We vary the biaxial strain in the (11-20) plane for InGaZnO4 (R3m). The goal is a volume per atom of 11.542 Å³, within 0.030 Å³. The calculations use PBEsol in VASP 6.6.1. Only a fixed set of settings is available. These are -3, -1.5, 0, +1.5 and +3 %.

The first run is at 0 %. It gives 11.711 Å³. So far the result is too high. Since stretching a crystal usually gives it more volume, we move to −3 %. The result is 11.408 Å³. A straight line through the last two runs reaches the target at about −1.7 %. The nearest available setting is −1.5 %. It gives 11.552 Å³. This result matches 11.542 Å³ within the tolerance. So the search is complete.